Calculations with LDA in CP2K 2026.2 are used to determine the biaxial strain in the (001) plane at which the minimum direct gap of Mg2GeS2O2 (Cm) comes to 0.885 eV, within a tolerance of 0.005 eV. It should be kept in mind that the geometries come from a prior relaxation with PBEsol. The calculations, however, can only be carried out at -1.2, 0, +1.2 and +2.4 %, and at no other settings.

The first run, at +2.4 %, gives 0.907 eV. With the first setting at the end of the range giving a value that is too high, there is only one direction left in which to look. The search therefore continues with 0 %, which yields 0.855 eV.

If the last two results are joined by a straight line, the target falls at about +1.4 %. The closest setting on offer is +1.2 %, which gives 0.887 eV. Since this is within the tolerance, no further runs are needed, and the search ends after three runs.